## Matching a target net spin moment per atom within crystals of space group P2/m

The task is to find, among 11 crystals of space group P2/m, one with a net spin moment per atom of 1.112 μB, to within 0.060 μB. Each candidate needs its own PBEsol calculation in GPAW.

The table below lists the density of states near the Fermi level of each candidate, taken from earlier calculations.

| candidate | DOS within 0.2 eV of the Fermi level (states/eV per atom) |
|---|---|
| Co5Pt | 1.08 |
| CoCu | 0.94 |
| NbVS4 | 0.66 |
| Co2RhIr | 1.47 |
| MnCrB8 | 0.23 |
| MnFeB8 | 0.19 |
| Li2TiNiS4 | 0.50 |
| VPtTe4 | 0.60 |
| MnGaSe2I | 0.31 |
| Co5Ni | 1.08 |
| Co2Cu | 1.10 |

The choice follows a trend from earlier results for crystals of space group P2/m. Where the density of states near the Fermi level is higher, the net spin moment per atom is mostly larger as well.

1. For NbVS4, the first candidate, you obtain 0.160 μB.
2. The result lies below the target. You move to a higher density of states near the Fermi level and pick Co2RhIr (1.47 states/eV per atom), which yields 1.153 μB.

The value is close enough to 1.112 μB, so this crystal is the answer.